**Search for the pressure at which Li (bcc) reaches a set Fermi velocity**

I want to find the pressure at which Li (bcc) has a Fermi velocity of 8.327 ×10⁵ m/s, within 0.005 ×10⁵ m/s. For this, I run PBEsol calculations in ABINIT. The set of settings I can compute is fixed to 0, 0.5, 1 and 2 GPa, and no other setting can be checked.

I begin with a run at 0.5 GPa and obtain 8.349 ×10⁵ m/s. The value is too high, but I do not yet know the direction. At 0 GPa, I obtain 8.373 ×10⁵ m/s. From a straight line through the last two results, I expect the target near 0.96 GPa. At 1 GPa, the nearest setting I can use, the result is 8.324 ×10⁵ m/s. The result lies within the tolerance. I end the search after three runs.

Below, the runs described in this protocol are given in the order in which I made them.

| pressure (GPa) | mean Fermi velocity (×10⁵ m/s) |
|---|---|
| 0.5 | 8.349 |
| 0 | 8.373 |
| 1 | 8.324 |